### Finding the pressure that gives NiSi (Pnma) a wanted mean nearest-neighbour distance

At which pressure does the mean nearest-neighbour distance of NiSi (Pnma) reach 2.234 Å, within 0.002 Å? This is answered with r2SCAN calculations in VASP 6.6.1. Possible runs are restricted to the settings 0, 3, 6 and 12 GPa.

The first run, at 0 GPa, gives 2.264 Å. So far the result is too high. From physics we know that pressure usually brings the atoms closer together. Following that, the next run is at 6 GPa, which gives 2.247 Å.

A straight line through the last two runs reaches the target at about 10.6 GPa. The nearest available setting is 12 GPa, which gives 2.233 Å. The result falls within the tolerance. No further runs are needed.